Using PET-OMAD-S in UPET, we calculate the transverse speed of sound of 11 crystals of four elements one by one until one reaches 4.73 km/s, within 0.08 km/s. The following table collects the volume per atom of the candidates from earlier calculations.

| candidate | structure | volume per atom (Å³) |
|---|---|---|
| MgZnGe2As4 | I-4 | 23.5 |
| TaNb3V2N6 | P-62m | 10.0 |
| SrZnAsF | P4/nmm | 18.7 |
| Ti3MoSi2Ge2 | Pmm2 | 14.9 |
| Hf3TiSi2C6 | P31m | 13.0 |
| NaScZn4N4 | P2/m | 11.2 |
| K3LaY2Te6 | C2/m | 35.4 |
| Al2GaIn3Sb6 | C2 | 31.7 |
| TiTa2MoSi4 | Pmm2 | 15.0 |
| ZnIn4As4S | R3m | 26.7 |
| Mg2BeCd2Te5 | R3m | 31.4 |

Within crystals of four elements, the transverse speed of sound has mostly been lower where the volume per atom is larger, according to earlier results. This rule, limited to crystals of four elements, steers the choice of candidates.

1. We begin with ZnIn4As4S. Its transverse speed of sound comes out as 2.12 km/s.
2. The value is too low. A smaller volume per atom should help, so NaScZn4N4 (11.2 Å³) is next. Its result is 3.73 km/s.
3. The result falls short, and the next choice is TaNb3V2N6, whose volume per atom of 10.0 Å³ is smaller. It yields 4.77 km/s.

This crystal meets the target of 4.73 km/s, and the search stops after three runs.